**Finding a target change in volume per atom among cadmium-doped crystals**

Among 11 cadmium-doped crystals, which one has a change in volume per atom of 1.769 % (within 0.100 %)? We compute candidates singly with PET-OMat-S in UPET.

The table below lists the distance to the site's neighbours for each candidate, taken from earlier calculations.

```
candidate	crystal structure	defect	mean distance to neighbours (Å)
Al2Ga3InN6	P3m1	Cd-doped, cell of 36 atoms	2.2574
Mg2ZnAg	Heusler	Cd-doped, cell of 32 atoms	2.9358
NbAl3	I4/mmm	Cd-doped, cell of 36 atoms	2.8754
Ga2CS	R3m	Cd-doped, cell of 28 atoms	2.2891
Ga5InP6	P3m1	Cd-doped, cell of 36 atoms	2.5424
Mg3Zn5S8	Pm	Cd-doped, cell of 32 atoms	2.5361
Li2Ta2PbO7	I4/mmm	Cd-doped, cell of 24 atoms	2.2351
InAs	Imm2	Cd-doped, +2.25% biaxial strain in the (110) plane, cell of 32 atoms	2.6973
Au5Sn	R32	Cd-doped, cell of 24 atoms	2.9677
NaZnH3	cubic perovskite	Cd-doped, cell of 40 atoms	2.7083
Ga3In3As5P	R3	Cd-doped, cell of 48 atoms	2.6163
```

For cadmium-doped crystals, earlier results link a larger distance to the site's neighbours mostly to a smaller change in volume per atom. We pick candidates with this in mind.

1. We start with Cd-doped Au5Sn, which gives −0.765 %.
2. The result falls short of the target. Next comes Cd-doped Mg3Zn5S8, whose distance to the site's neighbours is smaller at 2.5361 Å, and it yields 1.661 %.
3. That is too low, so we take a crystal with a smaller distance to the site's neighbours: Cd-doped Al2Ga3InN6, with 2.2574 Å. It gives 2.634 %.
4. That is too high, so we take a crystal with a larger distance to the site's neighbours: Cd-doped Ga2CS, with 2.2891 Å. It gives 2.437 %.

We now compare the remaining candidates with the range that the search rule and the results define: a distance to the site's neighbours between 2.2891 Å and 2.5361 Å. None of them lies inside it, and the search closes here. The nearest value so far is 1.661 %, for Cd-doped Mg3Zn5S8.